For MgO (rock salt), find the share of Mg replaced by Cd at which the volume per atom comes to 12.37 Å³ within 0.20 Å³. Each run is a calculation with r2SCAN in VASP. Results can be obtained for 0, 25, 50, 75 and 100 %, and for no other settings.

A first calculation at 25 % yields 10.60 Å³. Since the value is too low and a single run gives no direction, a second run follows at 75 %, with 12.48 Å³. Since this lies within the tolerance of the target value, no further runs are needed.